## How to tune the lattice parameter c of Mo2TeS3 (Imm2) through the pressure

Here we search for the pressure that gives Mo2TeS3 (Imm2) a lattice parameter c of 5.486 Å, to within 0.005 Å. The calculations are done with PBE+D3(BJ), using VASP. It helps to know from the start that runs are possible only at 0, 2, 4 and 6 GPa and at no setting in between.

Our first calculation is at 6 GPa, and the result is 5.456 Å.

Let us use what we know from physics. The current value is too low, and pressure usually shortens the lattice parameters. That points us toward 4 GPa, and the calculation gives 5.486 Å. That result lies within the tolerance, and we can stop here. The search took two runs.